For AlBP2 (P3m1), we look for the biaxial strain in the (0001) plane that gives a volume per atom of 15.632 Å³ within 0.050 Å³, using PET-OMat-S calculations in UPET. The setup permits runs at -2, -1, 0, +1 and +2 %. No intermediate or further settings enter the calculation.

We start at 0 % and obtain 16.101 Å³. So far the value is too high. We know that stretching a crystal usually gives it more volume. The next run therefore uses -1 % and returns 15.857 Å³. A linear estimate from the last two runs places the target near -1.9 %. We run at -2 %, the closest setting available, and obtain 15.616 Å³. The value falls within the tolerance. We stop the search.

The following table records each run in the sequence in which it takes place.

\begin{tabular}{lr}
\hline
strain (\%) & volume per atom (Å³) \\
\hline
0 & 16.101 \\
-1 & 15.857 \\
-2 & 15.616 \\
\hline
\end{tabular}